Runs with PBEsol in Quantum ESPRESSO 7.5 determine the pressure at which AlIr (CsCl type) has a transverse speed of sound of 2.74 km/s, within 0.01 km/s. Only the settings 0, 2.5, 5 and 10 GPa are available for this search.

The initial setting is 5 GPa, and the result is 2.79 km/s.

This is above the target. One run does not show which way to move, so a second run follows at 2.5 GPa. It gives 2.74 km/s.

This lies within the tolerance, so the search stops here.